Problem: at which biaxial strain in the (0001) plane does the Fermi velocity of MoN (NiAs type) reach 6.832 ×10⁵ m/s, within 0.010 ×10⁵ m/s? Calculations with PBE in CP2K 2026.2 answer this. Only the following settings are available: 0, +0.5, +1 and +1.5 %.

The first run, at 0 %, gives 6.965 ×10⁵ m/s. Result of the first run: too high, at an extreme setting. That leaves the settings on one side only. Next: +1 %, which gives 6.861 ×10⁵ m/s. By a linear estimate from the last two runs, the target lies near +1.28 %. The closest setting available, +1.5 %, gives 6.789 ×10⁵ m/s. Between the neighbouring settings +1 % and +1.5 % the result passes the target of 6.832 ×10⁵ m/s, yet both miss the tolerance. So the search ends without a match. +1 % comes closest with 6.861 ×10⁵ m/s, and a straight line between the two points gives about +1.20 % for the target.